Which of these 11 crystals of space group I4/mmm has a density of states near the Fermi level of 0.364 states/eV per atom, within 0.010 states/eV per atom? We calculate the density of states near the Fermi level one candidate at a time with vdW-DF2 in SIESTA. Before these calculations, the structures had been relaxed with PBEsol.

Listed below is the known mean atomic mass for each of the candidates.

\begin{tabular}{lr}
\hline
candidate & mean atomic mass (u) \\
\hline
HfCuGe & 105 \\
BaMn2Sn2 & 97 \\
YNi2Si2 & 52 \\
HfAuGe & 149 \\
YRu2Si2 & 69 \\
LiHfGe & 86 \\
Zr2TiN2O & 46 \\
HfAgGe & 120 \\
YAu2Si2 & 108 \\
BaMn2Si2 & 61 \\
LaCo2B2 & 56 \\
\hline
\end{tabular}

Earlier results for crystals of space group I4/mmm show that those with a higher mean atomic mass mostly have a lower density of states near the Fermi level. We use this to choose the next candidate. First up is BaMn2Si2, which gives 0.678 states/eV per atom. That is too high, so the next pick has a higher mean atomic mass: HfAuGe, at 149 u. It gives 0.265 states/eV per atom. The linear estimate from the last two results is a mean atomic mass of about 128 u. Of those left, HfAgGe is nearest at 120 u: 0.248 states/eV per atom. That run for HfAgGe moved away from the target. Mean atomic mass does not settle it by itself, and we carry on. Since that is too low, we choose BaMn2Sn2, with a lower mean atomic mass of 97 u, and obtain 0.368 states/eV per atom. That matches the target 0.364 states/eV per atom within the tolerance, so this is the crystal we wanted.